Our target is a Young's modulus of 48.41 GPa, within 4.00 GPa, among 16 crystals of space group P-43m that contain selenium. The Young's modulus is calculated one crystal at a time with PET-OMAD-S in UPET. We start from known values. Earlier calculations give the following mean nearest-neighbour distances:

```
candidate,mean nearest-neighbour distance (Å)
Cd4Se3S,2.57
Cd4TeSe3,2.66
Zn4SeO3,2.06
Zn4Se3O,2.19
Hg3PbSe4,2.70
Zn3BeSe4,2.32
KNa7Se4,2.96
Be4SeS3,2.12
NbCu3Se4,2.43
Be4Se3S,2.16
NbAu3Se4,2.52
Cd4SeS3,2.54
Mg4TeSe3,2.61
MgBe3Se4,2.29
Cu3AsSe4,2.37
Hg4TeSe3,2.69
```

Among crystals of space group P-43m that contain selenium, a larger mean nearest-neighbour distance mostly goes with a lower Young's modulus, according to earlier results. That helps us pick the next candidate.

1. The first candidate, Zn4Se3O, comes out at 82.40 GPa.
2. The value is too high. Going to a larger mean nearest-neighbour distance, the next candidate is NbCu3Se4 at 2.43 Å, giving 55.29 GPa.
3. A straight line through the last two results puts the target at a mean nearest-neighbour distance of about 2.49 Å. Of those left, NbAu3Se4 comes nearest (2.52 Å), and it gives 46.50 GPa.

NbAu3Se4 meets the target with 46.50 GPa, after three runs in total.